This search goes through 14 crystals that contain barium, calculating one formation energy at a time with PBE in GPAW, until one comes within 0.1000 eV/atom of -1.5316 eV/atom. For each candidate we already have the mean nearest-neighbour distance from previous calculations:

```
candidate           mean nearest-neighbour distance (Å)
BaSrTi2O6 (Cm)                                   2.0538
Ba3SrTaNbO9 (P3m1)                               2.1812
BaS (NiAs type)                                  3.2330
BaPtAs (P2_13)                                   2.7592
BaSrHfTiO6 (Cm)                                  2.1773
BaSiSO2 (P4/mmm)                                 2.2368
Ba6NaSc (P-6m2)                                  4.1340
Ba3CdSb2O9 (P-3m1)                               2.2060
BaLiBi (P-62m)                                   3.3380
BaSnO2F2 (R3m)                                   2.2255
BaHCl (P4/nmm)                                   2.8737
BaS (rock salt)                                  3.2217
BaPbF4 (R-3m)                                    2.6129
BaSi2 (I4_1/amd)                                 2.6813
```

For crystals that contain barium, a larger mean nearest-neighbour distance has mostly gone together with a higher formation energy in earlier results, and this helps us decide which candidate to try. The first candidate is BaSnO2F2, with a formation energy of -2.3255 eV/atom. Too low. The next choice is BaSi2, with a larger mean nearest-neighbour distance of 2.6813 Å, and it yields -0.3315 eV/atom. From a linear estimate, a mean nearest-neighbour distance of about 2.4070 Å should hit the target. Of the remaining crystals, BaSiSO2 is closest at 2.2368 Å, and its result is -1.5764 eV/atom. With a result this close to -1.5316 eV/atom, this crystal is the answer, found after three runs.